### Choice of biaxial strain in the (001) plane for a target minimum direct gap in GaP (zinc blende)

For GaP (zinc blende) I look for the biaxial strain in the (001) plane that brings the minimum direct gap to 1.28 eV within 0.03 eV. The runs are WC calculations done in FLEUR. The structures used here had been relaxed beforehand with PBEsol, not with the method of the calculations themselves. The available settings are limited to -1.5, 0, +1.5 and +3 %. No other settings can be run.

I start at 0 % and obtain 1.77 eV. This lies too high, but from one point I cannot tell which way the setting should move. A second run at -1.5 % gives 1.85 eV. I reverse direction and try +1.5 %, as the last step went the wrong way. It yields 1.53 eV. A straight line through the last two runs reaches the target at about +3.8 %. The nearest setting available is +3 %, which gives 1.30 eV. This is within the tolerance, so I stop here.